The question is which of the 12 crystals of two elements reaches a Young's modulus of 75.7 GPa within 6.0 GPa. Each candidate gets its own calculation with PBE in the unnamed plane-wave code.

For each candidate, the mean nearest-neighbour distance is already known from earlier calculations. The values follow.

| candidate | structure | mean nearest-neighbour distance (Å) |
|---|---|---|
| NiRu3 | P-6m2 | 2.60 |
| Mg3In | Cu3Au type | 3.19 |
| CdAs | Pbca | 2.58 |
| MgTe | rock salt | 2.99 |
| LuMg3 | Cu3Au type | 3.26 |
| Si3C | P-4m2 | 2.07 |
| Co2Au | I4/mmm | 2.51 |
| Lu2O3 | R-3 | 2.19 |
| LuS | rock salt | 2.69 |
| Si2Pb | P3m1 | 2.53 |
| Sn3P4 | P6_3/m | 2.54 |
| Si7Ge | P-43m | 2.38 |

Earlier results on crystals of two elements give a trend. Where the mean nearest-neighbour distance is larger, the Young's modulus is mostly lower. The choice of candidate follows it.

First comes Co2Au, with a Young's modulus of 157.4 GPa. The result lies above the target. Next is LuS, with a larger mean nearest-neighbour distance of 2.69 Å. It gives 109.6 GPa. That is too high. The next candidate has a larger mean nearest-neighbour distance. It is MgTe, at 2.99 Å, and it gives 75.4 GPa. This is the crystal that was sought. The search ends.